For GaAlSb2 (P-4m2), the biaxial strain in the (001) plane is varied until the c-axis lattice thermal conductivity at 300 K comes within 0.2 W/(m K) of 27.4 W/(m K), with each setting calculated in UPET at the PET-OMat-S+D3(BJ) level. Calculations can be performed only at 0, +0.75, +1.5 and +2.25 %.

The first run is made at +1.5 % and gives 28.8 W/(m K). The result is too high, and one run does not show which way the setting should be changed. A second run is therefore made at +2.25 %, giving 27.4 W/(m K). The search therefore ends, the target of 27.4 W/(m K) having been reached within the tolerance after two runs.